## Screening crystals that contain yttrium for a specified band gap

The band gap of 11 crystals that contain yttrium is calculated one candidate at a time, with r2SCAN in the unnamed plane-wave code, until one reaches 0.346 eV within 0.060 eV.

Earlier calculations give the volume per atom for each candidate, as follows.

```
candidate,structure,volume per atom (Å³)
Y2AlN3,C2/m,13.01
YCd4SbO4,P4/mmm,17.88
Y3Ga2InN6,P3m1,15.49
YSc2N3,C2/m,12.48
Lu2YAlN4,R3m,12.37
YScAl2O6,Imm2,9.81
YBiSbBrO4,I4/mmm,16.81
YRu2P2,I4/mmm,15.56
Y2AlIn5,I4/mmm,23.70
YIn2N3,P-3m1,13.27
Y4InAgHg2,R-3m,25.39
```

The choice is guided by earlier results for crystals that contain yttrium: a larger volume per atom usually comes with a smaller band gap. For Y4InAgHg2, the first candidate, the band gap is 0.000 eV. The value falls short of the target, so the next candidate has a smaller volume per atom. Y2AlIn5, at 23.70 Å³, gives 0.000 eV. The result lies below the target, so YBiSbBrO4 is tried next, as its volume per atom is smaller (16.81 Å³). It gives 1.413 eV. The value lies above the target, so YCd4SbO4 is chosen for its larger volume per atom, 17.88 Å³. It yields 0.330 eV. That is close enough to the target, and this crystal is the one looked for.